Determination of the biaxial strain in the (10-10) plane at which BaHfFe2O6 (R3) reaches a target density

This search determines the biaxial strain in the (10-10) plane that brings the density of BaHfFe2O6 (R3) to 6.82 g/cm³, within 0.02 g/cm³. Calculations use SevenNet-l3i5 and are performed in SevenNet. Runs are available only at the following settings: -2, -1, 0, +1 and +2 %.

Starting at 0 %, the result is 6.74 g/cm³. As stretching a crystal usually lowers its density, a value that is too low indicates on which side to continue. The next run uses -2 % and yields 6.91 g/cm³.

A straight line through the last two runs reaches the target at about -0.9 %. The nearest available setting is -1 %, which gives 6.82 g/cm³. This is within the tolerance, and the search ends.